**Reaching a target Fermi velocity in Nb (bcc) by adjusting the biaxial strain in the (001) plane**

We seek the biaxial strain in the (001) plane at which Nb (bcc) has a Fermi velocity of 5.83 ×10⁵ m/s, to within 0.01 ×10⁵ m/s. The answer comes from r2SCAN+SOC calculations run in the unnamed code. Calculations are available only at 0, +0.8, +1.6 and +2.4 %.

Starting at +1.6 %, the calculation returns 5.62 ×10⁵ m/s. The value so far falls short of the target. To find the direction, a second run is made at 0 %, which gives 5.83 ×10⁵ m/s. With this value the target is reached within the tolerance. The search is complete.